### Share of O replaced by N as a control on the lattice parameter a of Ta2O5 (Cmmm)

The target is a lattice parameter a of 3.868 Å for Ta2O5 (Cmmm), within 0.002 Å. We calculate with PET-OMat-S in UPET to locate the share of O replaced by N that gives it. Runs are available at 0, 2, 3.33 and 5 % and at no other setting.

The first run, at 3.33 %, gives 3.880 Å. Too high so far. Lacking a direction from a single run, we calculate at 5 % and obtain 3.884 Å. The value moves away from the target, so the next run lies on the other side, at 2 %, and yields 3.874 Å. From the last two runs, a linear estimate puts the target at about 0.2 %. The run at 0 %, the nearest available setting, returns 3.865 Å. The search ends without a suitable setting. The target of 3.868 Å lies between the results for 0 % and 2 %, which are neighbours, but neither falls within the tolerance. The closest is 0 %, with 3.865 Å, and a straight line between the two results reaches the target at about 0.7 %.

The next table gives each run from the description above in its original order.

```json
[
  {"share replaced (%)": 3.33, "a (Å)": 3.880},
  {"share replaced (%)": 5, "a (Å)": 3.884},
  {"share replaced (%)": 2, "a (Å)": 3.874},
  {"share replaced (%)": 0, "a (Å)": 3.865}
]
```